Using rev-vdW-DF2 in VASP 6.6.1, the biaxial strain in the (0001) plane was adjusted from run to run to bring the minimum direct gap of WMoSe4 (P-6m2) to 1.240 eV, within 0.020 eV. The available settings are limited to -1, 0, +1 and +2 %.

Run 1 is at 0 % and gives 1.287 eV. As the result exceeds the target and one run cannot indicate the way to go, a further calculation is done at -1 %, with a result of 1.389 eV. The result moved further from the target. A run on the opposite side, at +2 %, gives 1.101 eV. From a linear estimate the target should lie at roughly +0.6 %. The run is made at +1 %, the closest available setting, and returns 1.190 eV. The settings 0 % and +1 % are adjacent, and their results bracket 1.240 eV. Neither is close enough, so no setting is accepted. The nearest result is 1.287 eV, from 0 %, and a straight line between the two points crosses the target at about +0.5 %.